### Finding the thickness of a film with (11-20) faces that gives InN (wurtzite) the electron affinity I want

The aim is to locate the thickness of a film with (11-20) faces for which the electron affinity of InN (wurtzite) comes to 3.985 eV within 0.030 eV, using B3LYP in the unnamed code. These calculations start from structures that had already been relaxed with PBE. We can run the calculation at 3.6, 5.4, 7.2 and 9 Å and at no other setting.

A first calculation at 5.4 Å comes out at 4.480 eV.

The value is above the target. With only one run there is no way to know which direction helps, so a second calculation at 7.2 Å follows and yields 4.505 eV.

The change went the wrong way, so the next run is at 3.6 Å, on the other side. That yields 3.983 eV.

This is close enough to the target of 3.985 eV, and the search ends after three runs.